A bulk modulus of 80.85 GPa, within 4.00 GPa, is sought among 11 crystals that contain lanthanum. For this purpose, the candidates are calculated individually with SevenNet 0.13.0 at the SevenNet-0+D3(BJ) level.

The volume per atom of each candidate, known from earlier calculations, is listed in the following table.

```json
[
  {"candidate": "Li6LaYSb4", "structure": "P2/m", "volume per atom (Å³)": 21.13},
  {"candidate": "Li6LaYBi4", "structure": "P2/m", "volume per atom (Å³)": 22.51},
  {"candidate": "KLaSn2O6", "structure": "P4/mmm", "volume per atom (Å³)": 13.57},
  {"candidate": "LaY5Nb2O14", "structure": "C2/m", "volume per atom (Å³)": 13.45},
  {"candidate": "KLaTi2O6", "structure": "Amm2", "volume per atom (Å³)": 11.99},
  {"candidate": "LaZnPO", "structure": "P4/nmm", "volume per atom (Å³)": 17.46},
  {"candidate": "Li6LaYP4", "structure": "P2/m", "volume per atom (Å³)": 16.11},
  {"candidate": "SrLa2ZrO6", "structure": "P2_1/c", "volume per atom (Å³)": 15.70},
  {"candidate": "KLaSn2O6", "structure": "Amm2", "volume per atom (Å³)": 13.58},
  {"candidate": "LaY2ScO6", "structure": "R3", "volume per atom (Å³)": 14.57},
  {"candidate": "LaY3Zr4O14", "structure": "R-3m", "volume per atom (Å³)": 13.60}
]
```

The choice of the next candidate was guided by earlier results for crystals that contain lanthanum, according to which the bulk modulus mostly falls as the volume per atom rises.

The first candidate is KLaSn2O6 (P4/mmm), for which a bulk modulus of 142.26 GPa is obtained.

A crystal with a larger volume per atom is required because the result lies above the target. LaZnPO, with a volume per atom of 17.46 Å³, is calculated next and gives 79.65 GPa.

This is within the tolerance of the target, 80.85 GPa, and this crystal is therefore identified as the one sought. The search ended after two runs.